**Looking among crystals that contain rhodium for a given density**

I look among 12 crystals that contain rhodium for one with a density of 7.6 g/cm³, to within 0.4 g/cm³. Each candidate is calculated in turn with PET-OMAD-S in UPET. The mean atomic mass of each candidate, known before the search:

| candidate | structure | mean atomic mass (u) |
|---|---|---|
| LaRh2Si2 | I4/mmm | 80.2 |
| LiMgRhSn | F-43m | 63.2 |
| Rh3Pb2S2 | R-3m | 112.5 |
| ScAl2Rh | P4/mmm | 50.5 |
| RhRu | P4/mmm | 102.0 |
| RhIr | P4/nmm | 147.6 |
| YAlRh3 | cubic perovskite | 84.9 |
| PtRh3 | P-6m2 | 126.0 |
| NbRh | Pmma | 97.9 |
| TaNbRh6 | P4/mmm | 111.4 |
| TiRh3 | Cu3Au type | 89.1 |
| LiRhO2 | R-3m | 35.5 |

I go by a trend from earlier results for crystals that contain rhodium: the ones with a higher mean atomic mass mostly also have a higher density. I begin with RhIr and get 17.8 g/cm³. Too high, so next a crystal with a lower mean atomic mass: LiMgRhSn, at 63.2 u. It gives 6.6 g/cm³. Linear estimate: a mean atomic mass of about 70.7 u. Among the remaining crystals LaRh2Si2 comes closest at 80.2 u. It gives 7.8 g/cm³. This is the crystal sought. Search finished after three runs.